Calculations with Stillinger-Weber, run in LAMMPS 22 Jul 2025, were set up to find the strain along [11-20] under uniaxial stress at which the transverse strain of Zn2SeS (P3m1) reached 0.3 %, give or take 0.1 %. Only a fixed set of settings was available for the simulations: -2, -1, +1 and +2 %.

The search began at +1 %, which gave −0.3 %.

The value so far was too low. Since a crystal that is stretched in one direction usually shrinks across it, the next run used −1 %, which gave 0.3 %.

That settled it. The result lay within the tolerance, and two runs had been enough.